At what biaxial strain in the (001) plane does the mean nearest-neighbour distance of BN (zinc blende) reach 1.559 Å, to within 0.001 Å? In this example we answer that question with PBE+D3(BJ) calculations in VASP. We are limited to a fixed set of settings here, namely -0.5, 0, +0.5 and +1 %, so no other values can be chosen.

The first run, at +1 %, gives 1.570 Å. With the value currently too high, we can use the fact that stretching a crystal usually moves its atoms apart. This points us to 0 %, which gives 1.562 Å. If we draw a straight line through the last two results, it meets the target at roughly −0.38 %. We therefore run at −0.5 %, the closest available setting, and get 1.558 Å. That falls within the tolerance, and the search is complete.